## Screening crystals of space group R-3m for a chosen value of minimum direct gap

Among 11 crystals of space group R-3m, I searched for one with a minimum direct gap of 3.610 eV, to within 0.100 eV, calculating candidates one by one with LDA in Quantum ESPRESSO. The geometries come from an earlier relaxation with rev-vdW-DF2. Below are the candidates with their known mean atomic mass.

| candidate | mean atomic mass (u) |
|---|---|
| GeBi2Te4 | 143.0 |
| MgPbI4 | 123.2 |
| CdPtCl6 | 65.0 |
| MgCl2 | 31.7 |
| ZnCl2 | 45.4 |
| SnPbI4 | 138.9 |
| SrMgI4 | 103.3 |
| GePbI2F2 | 95.3 |
| La2GeI2 | 120.8 |
| HfCdCl6 | 63.0 |
| BaGeI2F2 | 83.6 |

In earlier results for crystals of space group R-3m, the mean atomic mass and the minimum direct gap mostly move in opposite directions, with a higher mean atomic mass usually meaning a smaller minimum direct gap. This guides my choice.

The first run, on MgPbI4, gives 1.759 eV. To bring the value up I go to a lower mean atomic mass: BaGeI2F2 at 83.6 u gives 1.605 eV. The rule of thumb fails for BaGeI2F2: the result moved away from the target. Clearly the mean atomic mass is not all that matters. I keep searching. To bring the value up I go to a lower mean atomic mass: MgCl2 at 31.7 u gives 5.116 eV. Drawing a straight line through the two most recent results, the target corresponds to a mean atomic mass of roughly 54.0 u. Of the candidates left, ZnCl2 (45.4 u) is nearest, and its result is 3.962 eV. To bring the value down I go to a higher mean atomic mass: HfCdCl6 at 63.0 u gives 3.592 eV. So this is the one, found after five runs.